The goal is a density of 7.6 g/cm³, within 0.1 g/cm³. There are 8 crystals that contain selenium to choose from, and each is calculated with PBE+D3(BJ) in GPAW only when needed.

The following table gives the mean atomic mass, which is known in advance for all candidates:

```
candidate,structure,mean atomic mass (u)
TiSe,CsCl type,63.4
ZrSe2,CdI2 type,83.1
HgSe,zinc blende,139.8
MgSe,zinc blende,51.6
HoSe,rock salt,122.0
CdSe,wurtzite,95.7
TaSe2,CdI2 type,113.0
SnSe,rock salt,98.8
```

In earlier results for crystals that contain selenium, crystals with a higher mean atomic mass mostly show a higher density. That is the rule used here to select candidates. First, TaSe2 is calculated, giving 8.9 g/cm³. The result is too high, so the search moves to a lower mean atomic mass. For CdSe, with 95.7 u, the value is 5.6 g/cm³. The last two results, joined by a straight line, point to a mean atomic mass of about 106.2 u. Of those left, SnSe with 98.8 u is nearest. It yields 6.2 g/cm³. Here the search comes to an end without finding a suitable crystal. Based on the results and on the rule used to choose candidates, a mean atomic mass between 98.8 u and 113.0 u would be needed, but none of the untried candidates has one. For reference, the closest result was for TaSe2, at 8.9 g/cm³.